**Matching a target band gap among crystals of space group F-43m**

Among 9 crystals of space group F-43m, which one reaches a band gap of 3.17 eV, within 0.10 eV? Calculations with r2SCAN in GPAW go through them one at a time. Structure relaxation was done separately, with PBE, ahead of the calculations reported here. Here is the mean atomic mass of every candidate, which is known beforehand.

```
candidate	mean atomic mass (u)
CsRbInAgCl6	65.4
GaAlP2	39.7
SiCO4	17.3
GaAlN2	31.2
ScZnAlPd	60.9
AlCoAgIr	96.5
CaGa5	64.8
CsKAgSbCl6	61.4
GaAlAs2	61.6
```

Previous results for crystals of space group F-43m point to a simple pattern. Where the mean atomic mass is higher, the band gap is mostly smaller, and the search follows that.

The first candidate is GaAlP2, with a band gap of 1.91 eV.

Too low, so the next pick has a lower mean atomic mass. That is GaAlN2, at 31.2 u, and it comes out at 3.19 eV.

That is a match, which ends the search after two runs.